## Determination of the biaxial strain in the (010) plane at which MgSiN2 (Pna2_1) reaches a target mean nearest-neighbour distance

This search determines the biaxial strain in the (010) plane that brings the mean nearest-neighbour distance of MgSiN2 (Pna2_1) to 1.8290 Å, within 0.0008 Å. Calculations use PBE+D3(BJ) and are performed in VASP. Runs are available only at the following settings: -1.2, 0, +1.2 and +2.4 %.

Starting at 0 %, the result is 1.8233 Å.

The current result is too low. It is known that stretching a crystal usually moves its atoms apart. Accordingly, +2.4 % is chosen next. Result: 1.8339 Å.

Assuming a linear dependence between the last two runs gives +1.3 %. The closest setting available, +1.2 %, yields 1.8286 Å.

The search is terminated: the tolerance is satisfied after three runs.

Runs, in chronological order:

\begin{tabular}{lr}
\hline
strain (\%) & mean nearest-neighbour distance (Å) \\
\hline
0 & 1.8233 \\
2.4 & 1.8339 \\
1.2 & 1.8286 \\
\hline
\end{tabular}